At which biaxial strain in the (001) plane does the volume per atom of MnCl2 (R-3m) come to 22.875 Å³, within 0.050 Å³? I answered this with rev-vdW-DF2 calculations in VASP 6.6.1. Runs can be done at -1.2, 0, +1.2 and +2.4 % and at no other setting.

At 0 %, the first run gave 22.248 Å³.

The current value is too low. Stretching a crystal usually gives it more volume, so I chose +2.4 % as the next setting. It gave 22.890 Å³.

Since this lies within the tolerance, no further runs were needed. The search took two runs in total.